# Which of the films that contain indium has the wanted ionisation energy

I search 12 films that contain indium for an ionisation energy of 5.206 eV, allowing 0.060 eV. One candidate at a time, I compute the ionisation energy with PBEsol in VASP. I start from the band gaps found in earlier calculations, listed here for each candidate.

\begin{tabular}{lrrr}
\hline
candidate & crystal structure & film & band gap (eV) \\
\hline
InBSbN(11-20) & P3m1 & 7.2 Å & 0.201 \\
Al2InAs3(100) & I-4m2 & 6.2 Å & 0.166 \\
AlIn2Cu3O6(100) & C2/m & 15.2 Å & 0.431 \\
ScAlIn2N4(110) & – & 9 Å, Al at the surface & 0.185 \\
Li2In2TeS3(11-20) & – & 8 Å, Te at the surface & 1.896 \\
Al2InN3(10-10) & – & 8 Å, In at the surface & 0.528 \\
GaIn3N4(11-20) & R3m & 3.4 Å & 1.291 \\
GaIn2AsP2(010) & Imm2 & 8.2 Å & 0.961 \\
AlInAsP(100) & Pmn2\_1 & 8.2 Å & 1.292 \\
InAgS2(11-20) & P3m1 & 4.1 Å & 1.964 \\
AlIn2N3(010) & Imm2 & 5.1 Å & 0.242 \\
Sc2AlIn2N5(010) & Imm2 & 9.1 Å & 1.090 \\
\hline
\end{tabular}

Earlier results for films that contain indium show that those with a larger band gap mostly have a higher ionisation energy. I use this to choose the next candidate. I start with InAgS2(11-20), whose ionisation energy comes out as 5.887 eV. To bring the value down I need a smaller band gap, so I calculate Sc2AlIn2N5(010) (1.090 eV) and find 4.230 eV. Since that falls short, I pick Li2In2TeS3(11-20), with the larger band gap of 1.896 eV. Its result is 5.837 eV. The value is too high, so the next candidate is GaIn3N4(11-20), with a smaller band gap of 1.291 eV. It yields 5.557 eV. Answer: no match found. Going by the results so far and the rule I followed, the band gap of the wanted crystal should lie between 1.090 eV and 1.291 eV. No untried candidate falls in this interval. The nearest value came from GaIn3N4(11-20), with 5.557 eV.